**Locating a crystal with a set minimum direct gap among crystals of space group P3m1**

Among 10 crystals of space group P3m1, one with a minimum direct gap of 1.2 eV (tolerance 0.1 eV) is sought. Candidates are calculated one by one using PBE+D3(BJ) in CP2K. All structures were first relaxed with PBEsol and then used as input.

The mean atomic mass is already known for all candidates and is listed as follows.

| candidate | mean atomic mass (u) |
|---|---|
| Zn2CdTeSe2 | 88.12 |
| AlGa2P3 | 43.23 |
| Zn3CdO4 | 46.57 |
| AlGa2As3 | 65.20 |
| Zn3HgS4 | 65.62 |
| Zn3Cd2HgTe6 | 115.60 |
| AlGa2Sb3 | 88.62 |
| Zn7CdTe2S6 | 63.60 |
| AlGa2N3 | 34.74 |
| Al3Ga2InN6 | 34.94 |

For crystals of space group P3m1, earlier results link a higher mean atomic mass to a mostly smaller minimum direct gap. The next candidate is chosen on that basis.

The first candidate is Zn3HgS4. Its minimum direct gap comes out as 0.9 eV. Since the result is below target, Zn3CdO4 is chosen for its lower mean atomic mass of 46.57 u. It gives 0.2 eV. The result for Zn3CdO4 moved away from the target, against the rule of thumb. Mean atomic mass is therefore not the only factor. The search continues. Since the result is below target, Al3Ga2InN6 is chosen for its lower mean atomic mass of 34.94 u. It gives 1.3 eV. This is the crystal that was looked for, and the search ends.